Finding the biaxial strain in the (0001) plane that gives GaIn3Se3S (P3m1) a chosen in-plane stress

Here we search for the biaxial strain in the (0001) plane that brings the in-plane stress of GaIn3Se3S (P3m1) to -0.477 GPa, to within 0.090 GPa. Each trial is a calculation with PBE+D3(BJ) in VASP. Only -1, -0.5, +0.5 and +1 % are available as settings for the runs, and any answer must be chosen from among them.

A first run at +1 % gives us 0.836 GPa.

With a value that is too high, we can use what physics tells us to pick the next setting. In this case more stretching needs more tensile stress, which points toward +0.5 %, and that setting gives 0.432 GPa.

From a linear estimate based on the latest two runs, the target should be reached at about -0.63 %. We choose -0.5 % as the nearest setting and obtain -0.430 GPa.

This is close enough to -0.477 GPa to count as a match, so no further runs are needed. In total we made three runs.